### Selecting from crystals of three elements by elastic constant C12

PBEsol calculations in Quantum ESPRESSO, one candidate at a time, are used to find which of 14 crystals of three elements has an elastic constant C12 of 48 GPa to within 6 GPa. Earlier calculations give the volume per atom of each candidate:

```
candidate              volume per atom (Å³)
KRhO2 (R-3m)                           12.3
ScPO4 (I4_1/amd)                       10.4
MgHg2Te3 (P3m1)                        34.3
KZnAs (P6_3/mmc)                       25.7
AgHF2 (R-3m)                           13.9
MgAs2O6 (P4_2/mnm)                      9.5
InBP2 (P-4m2)                          17.5
LiIn2Pt (Heusler)                      17.2
Ba6GeO8 (Fm-3m)                        20.0
NbRhGe (half-Heusler)                  17.2
MgSiO3 (R-3c)                          10.5
Cs2MnF6 (Fm-3m)                        19.5
TiAlRu2 (Heusler)                      13.7
RbLaS2 (R-3m)                          29.7
```

Earlier results for crystals of three elements show that those with a larger volume per atom mostly have a lower elastic constant C12. This guides the choice of the next candidate.

KZnAs is calculated first and gives 32 GPa. The result is too low. Moving to a smaller volume per atom, Ba6GeO8 at 20.0 Å³ gives 52 GPa. This crystal matches the target within the tolerance, which ends the search after two runs.